Among 12 crystals that contain arsenic, which one has a minimum direct gap of 1.15 eV, within 0.09 eV? We calculate the minimum direct gap one candidate at a time with HSE06 in VASP 6.6.1. The starting point is a set of structures relaxed with r2SCAN, a different method from the one behind these results. The table below gives the mean atomic mass, which we already have for each candidate.

```
candidate,structure,mean atomic mass (u)
Al4Sb3As,R3m,69
AlInSbAs,P3m1,85
CsMg4AsN2,P4/mmm,42
AlBAs2,R3m,47
Ga4As3P,R3m,67
Al7As3P4,R3m,38
B6AsP5,Cm,25
B4AsP3,Amm2,26
AlAs,wurtzite,51
GaIn5As6,Cm,91
Al6AsN5,P31m,26
AlBAs2,P3m1,47
```

So, going by earlier results for crystals that contain arsenic, a higher mean atomic mass mostly means a smaller minimum direct gap, and that is how the candidate is chosen. We start with AlInSbAs, and its minimum direct gap comes out as 0.65 eV. The value is too low. The next choice is therefore Al4Sb3As, which has a lower mean atomic mass of 69 u, and its result is 1.14 eV. So the search stops here, since this crystal is the one we were after, found after two runs.